Search over pressure for In4BiSb3 (I4mm). Goal: density = 7.196 g/cm³ within 0.020 g/cm³. Runs: r2SCAN-L, VASP. Runs are available only at 0, 0.5, 1, 1.5 and 2 GPa.

Initial setting 2 GPa, result 7.519 g/cm³. The result is too high, and pressure raises the density. That points to 1.5 GPa, which was run next and gives 7.425 g/cm³. A line through the last two results gives about 0.28 GPa. Nearest setting is 0.5 GPa, result 7.197 g/cm³. 0.5 GPa gives 7.197 g/cm³, which meets the target of 7.196 g/cm³. Three runs in total.